Calculations with PBE+D3(BJ) in VASP 6.6.1 were used to determine at which strain along [001] under uniaxial stress the minimum direct gap of BiSCl (Pnma) comes to 1.906 eV, within 0.006 eV. Runs are available at 0, +1.5, +3 and +4.5 % and at no other settings, which means the setting in question can only be one of these.

At 0 %, the first value obtained is 1.895 eV. With the first run placed at an extreme setting and its result too low, the remaining choices all lay on one side of it. The search therefore continued with +3 %, and the result there was 1.955 eV. The target now lies between the results at 0 % and +3 %, so the next run is made at +1.5 %, between the two, and gives 1.925 eV. Although 1.906 eV falls between the results of the adjacent settings 0 % and +1.5 %, neither lies within the tolerance, so the search ends without a match. The best available setting is 0 %, giving 1.895 eV, and interpolating linearly between the two results gives about +0.5 %.